We want to find the biaxial strain in the (0001) plane that brings the density of LiAlO2 (R-3m) to 3.55 g/cm³, within 0.01 g/cm³. The density is calculated with PBEsol, using VASP. Only the settings -2.4, -1.2, 0, +1.2 and +2.4 % can be used for the calculations.

Starting at 0 %, the calculation gives 3.40 g/cm³.

The value so far is too low. Since stretching a crystal usually lowers its density, the next run moves to -2.4 %, which gives 3.55 g/cm³. With this result inside the tolerance, the search for 3.55 g/cm³ is complete after two runs.